For TlPbI2Br (Pmmm), we look for the pressure at which the volume per atom comes to 40.1 Å³ within 0.2 Å³. All runs use PBEsol and are done in VASP. Runs can be done at 0, 0.5, 1, 1.5 and 2 GPa, but not at any setting in between or beyond.

At 0 GPa, the first result is 40.7 Å³. Physics helps here: pressure lowers the volume per atom. As the current value is too high, we move to 0.5 GPa. The result is 39.6 Å³. None of the available settings works. The target of 40.1 Å³ falls between the results for the neighbours 0 GPa and 0.5 GPa, and both miss by more than the tolerance. Of the two, 0.5 GPa comes closest with 39.6 Å³. A straight line between the results suggests about 0.27 GPa.